Which pressure gives CoRuSi2 (P4/mmm) a Fermi velocity of 4.192 ×10⁵ m/s, to within 0.008 ×10⁵ m/s? This is determined by calculations with r2SCAN in Quantum ESPRESSO 7.5. All calculations start from structures previously relaxed with PBEsol. Calculations are limited to 0, 3, 6, 9 and 12 GPa.

The search begins at 12 GPa, which gives 4.318 ×10⁵ m/s. The value from the first run, taken at a range limit, exceeds the target. The search continues on the one open side with 9 GPa, which gives 4.266 ×10⁵ m/s. A linear estimate from the last two runs puts the target near 4.7 GPa. The next run is at 6 GPa, the closest setting available, and gives 4.222 ×10⁵ m/s. The last two results, joined by a straight line, reach the target at about 4.0 GPa. At 3 GPa, the nearest available setting, the result is 4.188 ×10⁵ m/s. This matches the target within tolerance. Four runs in total.